**Screening crystals that contain iodine for a target maximum zone-centre phonon frequency without LO shift**

The question is which of 13 crystals that contain iodine has a maximum zone-centre phonon frequency without LO shift of 216 cm⁻¹, within 30 cm⁻¹. I calculate the maximum zone-centre phonon frequency without LO shift with PBE in GPAW, one candidate at a time.

Earlier calculations give the mean nearest-neighbour distance for each candidate, as follows.

```
candidate   structure  mean nearest-neighbour distance (Å)
NaAlAsI          Fmmm                                 2.78
AgI         rock salt                                 3.08
PbBIF4          F-43m                                 1.96
BaPI               Cc                                 2.89
Mg4PI5          P-62m                                 2.69
Ca4CSI2          C2/m                                 2.77
LiGaAsI           R3m                                 2.58
CuAu2TeS3I         Cm                                 2.39
RbIO4           F-43m                                 2.12
Cs5ICl4        P4/mmm                                 3.57
KNaHI            P4mm                                 2.65
Na5ICl4        P4/mmm                                 2.95
CsRbI2           R-3m                                 3.80
```

Earlier results for crystals that contain iodine show that those with a larger mean nearest-neighbour distance mostly have a lower maximum zone-centre phonon frequency without LO shift. This relation guides the choice among the candidates.

The first calculation, for RbIO4, gives a maximum zone-centre phonon frequency without LO shift of 801 cm⁻¹. Since the result is above the target, I picked a crystal with a larger mean nearest-neighbour distance: AgI, at 3.08 Å. It gives 51 cm⁻¹. The straight line through the last two results meets the target near a mean nearest-neighbour distance of 2.87 Å, so I ran BaPI, whose mean nearest-neighbour distance of 2.89 Å is the closest left. It gives 197 cm⁻¹. That matches the target of 216 cm⁻¹, and the search ends after three runs.